We seek the biaxial strain in the (001) plane at which Y3Sc4N7 (C2/m) has a volume per atom of 11.911 Å³, to within 0.030 Å³, and we use PET-OMat-S+D3(BJ) in UPET 0.3.1 to find it. We can run the calculation only at -3.6, -2.4, -1.2 and 0 %.

We start the search at 0 %, which gives 12.587 Å³.

The value so far is too high. Since stretching a crystal usually gives it more volume, the next run moves to -2.4 %, which gives 12.142 Å³.

A linear estimate from the last two runs places the target near -3.6 %. We run at -3.6 %, the closest available setting, and obtain 11.928 Å³.

This meets the target 11.911 Å³ within the tolerance and ends the search after three runs.

The table that follows records each of these runs, arranged in the order in which they took place.

| strain (%) | volume per atom (Å³) |
|---|---|
| 0 | 12.587 |
| -2.4 | 12.142 |
| -3.6 | 11.928 |